# Search for the pressure that gives Li2AuSn (F-43m) the wanted volume per atom

The aim is to find the pressure at which Li2AuSn (F-43m) has a volume per atom of 15.051 Å³ (within 0.050 Å³), using PBEsol+D3(BJ) calculations carried out with VASP. Only the settings 0, 1.5, 3, 4.5 and 6 GPa were accessible in the calculations.

Starting at 0 GPa, the calculation yields 15.867 Å³. So far the result is too high, and pressure lowers the volume per atom. The search therefore moves to 3 GPa, where the value is 15.319 Å³.

Next, 4.5 GPa is chosen as the available setting nearest to 4.5 GPa, where a straight line through the last two results meets the target. It gives 15.080 Å³. That is close enough to 15.051 Å³, and the search concludes after three runs.

In the table that follows, each run mentioned above appears in the order in which it was performed.

| pressure (GPa) | volume per atom (Å³) |
|---|---|
| 0 | 15.867 |
| 3 | 15.319 |
| 4.5 | 15.080 |